At what share of Zn replaced by Cd does the lattice parameter a of Zn5TeS4 (I-4m2) reach 3.9677 Å, within 0.0200 Å? Calculations with PET-OMat-S in UPET 0.3.1 answer this question. Calculations can be run only at the settings 0, 40, 60, 80 and 100 %.

A first calculation at 60 % gives 4.1352 Å. This is too high. One run does not show which way to go, so a second run follows at 0 %. It gives 3.9637 Å. This lies within the tolerance. The search ends here. An interpolation between the runs places the exact value of 3.9677 Å near 1.4 %.